This part searches for a value of the biaxial strain in the (100) plane that brings the minimum direct gap of ZnAlInTe2S2 (C2) to 1.005 eV. Results within 0.005 eV count as a match. The method is PBEsol, and the program is GPAW 26.7.0. We were limited to runs at -1.6, -0.8, 0, +0.8 and +1.6 %.

The first calculation is at 0 %. The result is 0.959 eV. This is too low. One result is not enough to tell which way to change the setting. I therefore tried -1.6 %, which gives 1.005 eV. This is within the tolerance. The search is complete.